Debye temperature among crystals of three elements

Goal: a Debye temperature of 656.1 K, within 30.0 K. Candidates: 13 crystals of three elements. Method: PET-OMAD-S in UPET, one candidate per run. Each candidate's mean atomic mass is known in advance. It is given below.

| candidate | structure | mean atomic mass (u) |
|---|---|---|
| SiGe2Sn | P-4m2 | 73.0 |
| ZrTi3Si4 | Pmmm | 43.4 |
| ZnCd3Se4 | P-43m | 89.8 |
| BaSrO2 | P-3m1 | 64.2 |
| Ti3InN4 | Pm-3m | 39.3 |
| Al3CoIr2 | P-3m1 | 87.4 |
| Al8As7P | Pm | 48.2 |
| Zn5Te3Se2 | R3m | 86.8 |
| Ti4NbN5 | Immm | 35.4 |
| Zr2HfN3 | P-3m1 | 67.2 |
| B4P3N | Cm | 18.8 |
| Zr2AlB6 | R-3m | 30.5 |
| In2Si2O7 | C2/m | 36.2 |

The rule for crystals of three elements is simple. A higher mean atomic mass mostly comes with a lower Debye temperature. So mean atomic mass guides the search. BaSrO2 is calculated first. Its Debye temperature is 306.5 K. The value is too low. A lower mean atomic mass should help, so we try Zr2AlB6 (30.5 u). It gives 893.2 K. A linear estimate from the last two results gives a mean atomic mass of about 44.1 u. The closest remaining candidate is ZrTi3Si4 (43.4 u). Its result is 396.6 K. Draw a straight line through the last two results. It meets the target at a mean atomic mass of about 36.7 u. So we try In2Si2O7, whose mean atomic mass is 36.2 u. It gives 510.2 K. Below the target. The next candidate, Ti4NbN5, has a lower mean atomic mass of 35.4 u. It gives 771.1 K. Answer: none. After five runs, the wanted mean atomic mass should fall between 35.4 u and 36.2 u. None of the remaining candidates has a mean atomic mass in that interval. The nearest result was Ti4NbN5's, at 771.1 K.